Calculations with PBEsol in VASP are used to find the pressure at which the band gap of LuTaO4 (P-4m2) equals 1.91 eV to within 0.01 eV. Only 0, 5, 10 and 15 GPa are available as settings for the runs.

A first run at 0 GPa gives a value of 2.03 eV. With 10 GPa, the next run gives 1.93 eV. This follows from the first run, which used the outermost setting and returned a value that was too high, so only one side of the range was left to search. The last step went the right way but not far enough. The next run, at 15 GPa, gives 1.87 eV. The target of 1.91 eV lies between the results for 10 GPa and 15 GPa, which are neighbouring settings, but neither result falls within tolerance. The closest is 10 GPa, at 1.93 eV. Linear interpolation between the two reaches the target at about 11.7 GPa. The search ends without a matching setting.